# A crystal with a set maximum zone-centre phonon frequency without LO shift among crystals of space group R3m that contain palladium

Looking among 11 crystals of space group R3m that contain palladium for a maximum zone-centre phonon frequency without LO shift of 263.13 cm⁻¹ within 7.00 cm⁻¹. Maximum zone-centre phonon frequency without LO shift is calculated for one candidate at a time, with MACE-MPA-0 in MACE.

Candidates and their known mean atomic mass:

```
candidate     mean atomic mass (u)
Mn3Ni2Pd2                    70.72
Ni2Pd2Rh3                    91.28
CoNi3Pd4                     82.59
Cu3AgPd2Sn2                  93.60
Fe2Co2Pd                     67.20
Ni2Pd2Pt3                   130.78
Cu2Ag3PdSn2                  99.32
FeNi2Pd                      69.91
CoPdRu2Si8                   49.35
Ni2PdPt                     104.72
Co2PdRu2Si10                 47.15
```

The choice is guided by earlier results for crystals of space group R3m that contain palladium: where the mean atomic mass is higher, the maximum zone-centre phonon frequency without LO shift is mostly lower.

The first candidate, CoPdRu2Si8, gives 361.24 cm⁻¹.

The result is too high, so Ni2Pd2Rh3 follows, its mean atomic mass higher at 91.28 u. Result 239.83 cm⁻¹.

By a straight line through the last two points, the target lies near 83.23 u in mean atomic mass. CoNi3Pd4 (82.59 u) is nearest and gives 259.72 cm⁻¹.

This is the crystal sought, found after three runs.